Which of 12 crystals that contain magnesium has a minimum direct gap of 2.35 eV, within 0.10 eV? To find out, I calculated the minimum direct gap of the candidates one at a time with PBEsol+D3(BJ) in GPAW. The structures were not relaxed in these calculations but had been relaxed with PBE+D3(BJ) before. For all candidates the mean atomic mass was already available, as follows:

```
candidate   structure  mean atomic mass (u)
MgHgI4         P2_1/m                 122.1
Mg2BrCl3         C2/m                  39.1
MgTe        rock salt                  76.0
MgZnH4O4         C2/m                  15.8
MgZnBr4          C2/m                  68.2
Mg2ZnCl6         C2/m                  36.3
MgCdCl4          C2/m                  46.4
CaMgCd2Cl8       P2/m                  47.7
CaMg2Cl6         C2/m                  33.5
MgGeBr6            R3                  72.0
MgHgCl4         P-4m2                  61.1
Mg2CdCl6         C2/m                  41.5
```

Earlier results for crystals that contain magnesium show that those with a higher mean atomic mass mostly have a smaller minimum direct gap. I used this to guide the choice of candidates.

1. The search began with MgHgI4, which gave 1.59 eV.
2. As the value was too low, I moved to MgGeBr6, whose mean atomic mass of 72.0 u is lower. It gave 1.37 eV.
3. Against the rule of thumb, MgGeBr6 took the value away from the target, which shows that the mean atomic mass is not all that counts. The search continued from there. To bring the value up, the next crystal needed a lower mean atomic mass. I took CaMgCd2Cl8, with 47.7 u, and the result was 3.67 eV.
4. On a straight line through the two latest results, the target corresponds to a mean atomic mass of about 61.6 u. Among the remaining crystals, MgHgCl4 is closest at 61.1 u. It gave 2.37 eV.

The search can stop here, as this crystal matches the target value, 2.35 eV.